The search concerns 15 crystals of space group P-6m2, and the goal is a shear modulus of 165.7 GPa, within 6.0 GPa. With PET-MAD-S 1.6 in UPET, the candidates are calculated one at a time.

Earlier calculations give the volume per atom of each candidate, as listed in the following table.

```
candidate,volume per atom (Å³)
ScTaP2,17.3
ZrHfN2,11.8
TiW2CN2,10.1
Sr2Ag2PbAs,27.6
TiAl2Ag,16.3
Rh9Mo,14.0
Zr4CdGeC2,17.5
Nb2Mo3N5,10.4
NbVRuC,12.6
Zr2W3N5,10.9
Ti4InSbC2,15.0
ZrNbRuC,14.7
SrCdSi,26.8
Ba2Na2CS,25.2
Zr3HfN4,11.9
```

In the search that follows, one guide is the trend seen earlier for crystals of space group P-6m2: where the volume per atom is larger, the shear modulus is mostly lower.

We begin with TiW2CN2, which gives 196.5 GPa. Since the value exceeds the target, the search moves to Rh9Mo, whose volume per atom of 14.0 Å³ is larger. Its result is 106.8 GPa. The linear estimate from the last two results is a volume per atom of about 11.4 Å³. Closest to this among those left is ZrHfN2 at 11.8 Å³, giving 172.8 GPa. Drawing a straight line through the last two points, one expects the target at a volume per atom of roughly 12.0 Å³. The nearest remaining crystal is Zr3HfN4, with 11.9 Å³, which yields 169.6 GPa. Here the target of 165.7 GPa is met, and the crystal in question has been found after four runs.